# Selection by minimum direct gap within a set of crystals that contain sulfur

This search covers 8 crystals that contain sulfur. The target is a minimum direct gap of 2.896 eV, within 0.050 eV. revPBE calculations in ABINIT are run for one candidate at a time. The crystal structures were relaxed beforehand with PBEsol. Below, the candidates are listed with their known mean atomic mass.

```
candidate  structure  mean atomic mass (u)
Zn4CdS5        I-4m2                  53.4
Li2GePbS4        I-4                  52.7
TiS2           I-42d                  37.3
KHS           P2_1/m                  24.1
MgHg4S5        I-4m2                  98.7
Be4CdS5        I-4m2                  30.9
Mg4CdS5        I-4m2                  37.0
LiAlS2          P3m1                  24.5
```

Earlier results indicate a rule for crystals that contain sulfur. Those with a higher mean atomic mass mostly show a smaller minimum direct gap. The search relies on this rule. The calculation for Zn4CdS5 comes first. It yields 2.015 eV. The target is higher than this result. A candidate with a lower mean atomic mass is therefore chosen. Be4CdS5, at 30.9 u, gives 2.912 eV. This matches the target of 2.896 eV within the tolerance. It is the crystal that was sought.